Here we look for a crystal with a defect formation energy of 4.574 eV, within 0.100 eV, among 15 gallium vacancies in crystals that contain phosphorus. One candidate at a time is calculated with PBE using VASP. The table below collects the maximum shift of a host atom for all candidates, known from earlier calculations.

```
candidate    crystal structure                                                                defect  max. shift of a host atom (Å)
Al2Ga5As5P2                R3m                            Ga vacancy (site 5 of 5), cell of 41 atoms                           0.27
Ga2PN                     P3m1                            Ga vacancy (next to 1 N), cell of 35 atoms                           0.49
Ga4SbAs2P                 P3m1                  Ga vacancy (next to 1 As and 3 Sb), cell of 31 atoms                           0.37
Ga4AsPN2                  P3m1                            Ga vacancy (next to 3 N), cell of 31 atoms                           0.42
GaAlP2                     R3m                                          Ga vacancy, cell of 27 atoms                           0.08
Al3GaP4                  P-43m                                          Ga vacancy, cell of 31 atoms                           0.03
AlGa5P2N4                 P3m1                            Ga vacancy (site 1 of 5), cell of 35 atoms                           0.53
Al2Ga3AsP4                Imm2                   Ga vacancy (next to 1 As and 3 P), cell of 29 atoms                           0.37
Al5Ga3Sb4P4                R3m                            Ga vacancy (site 2 of 3), cell of 47 atoms                           0.43
AlGa3AsP3                  R3m                            Ga vacancy (site 3 of 3), cell of 31 atoms                           0.10
Al2GaAs2P                 P3m1                                          Ga vacancy, cell of 23 atoms                           0.17
GaBP2                      R3m  Ga vacancy, +1% biaxial strain in the (0001) plane, cell of 27 atoms                           0.40
Al2Ga4Sb3P3              P-4m2                            Ga vacancy (site 2 of 2), cell of 23 atoms                           0.89
AlGa2P3                   P3m1                            Ga vacancy (site 2 of 2), cell of 23 atoms                           0.05
Al2Ga4PN5                 P3m1                            Ga vacancy (site 2 of 4), cell of 35 atoms                           0.35
```

Here a trend helps: among gallium vacancies in crystals that contain phosphorus, a larger maximum shift of a host atom mostly goes with a lower defect formation energy, according to earlier results. This guides which candidate to try next.

1. As a first try, the Ga vacancy in Ga2PN gives 2.178 eV.
2. That falls short, so the next candidate is the Ga vacancy in AlGa3AsP3, with a smaller maximum shift of a host atom of 0.10 Å. Its result is 4.138 eV.
3. Because the result is too low, we choose the Ga vacancy in Al3GaP4, whose maximum shift of a host atom of 0.03 Å is smaller. Its result is 4.636 eV.

This crystal matches the target, which ends the search after three runs.